## Finding the pressure that gives Ti3VN4 (Pm-3m) the wanted density

Let's find, for Ti3VN4 (Pm-3m), the pressure at which the density is 5.617 g/cm³, allowing 0.009 g/cm³ either way. The calculations are done with r2SCAN in VASP. Before guessing, remember that the setting can only be 0, 2.5, 5 and 10 GPa, because those are the runs we are able to do.

First we try 0 GPa, which gives 5.518 g/cm³. So far the result is too low. We know that pressure raises the density. That points us to 2.5 GPa, which comes out at 5.566 g/cm³. From a linear estimate based on the last two runs, the target should be near 5.2 GPa, so the next run is at 5 GPa, the nearest available, giving 5.614 g/cm³. Here the result is inside the tolerance, and the search is done after three runs.